Consider AlBP2 (R3m). Calculations with PBEsol in GPAW are used to find the biaxial strain in the (11-20) plane at which its volume per atom equals 15.74 Å³, to within 0.02 Å³. Runs are available only at -1.5, -1, -0.5 and 0 %, and no intermediate settings may be used.

The first run, at 0 %, gives 15.86 Å³. So far the value is too high. Since stretching a crystal usually gives it more volume, the next setting should lie on the side that corrects this, and we therefore try -1 %, which gives 15.63 Å³. A straight line through the last two runs reaches the target at about -0.52 %. The nearest available setting is -0.5 %, and it gives 15.75 Å³. This is within the tolerance of the target, so the search ends here.